Goal: find among 9 crystals of space group Cm a crystal whose band gap is 0.39 eV, within 0.04 eV. Each candidate was calculated separately with PBEsol in the unnamed code.

Values of formation energy for all candidates were available from earlier calculations:

| candidate | formation energy (eV/atom) |
|---|---|
| HfSnS4 | −0.8144 |
| MgZn6CdO8 | −1.5480 |
| Al2In2PN3 | −0.4501 |
| TiTa5Si3C3 | −0.4577 |
| Zn2AlAgS3O | −0.9650 |
| AlGa2In3Sb6 | −0.0736 |
| Al4SbAs3 | −0.3311 |
| Si7C | 0.1436 |
| TaNbGa2O8 | −2.4480 |

The choice followed earlier results for crystals of space group Cm, in which a higher formation energy was mostly accompanied by a smaller band gap.

A first calculation for TiTa5Si3C3 gave 0.00 eV.

Too low. The next candidate, HfSnS4, had a lower formation energy of −0.8144 eV/atom and came out at 0.38 eV.

The result was within the tolerance, and the search ended with this crystal.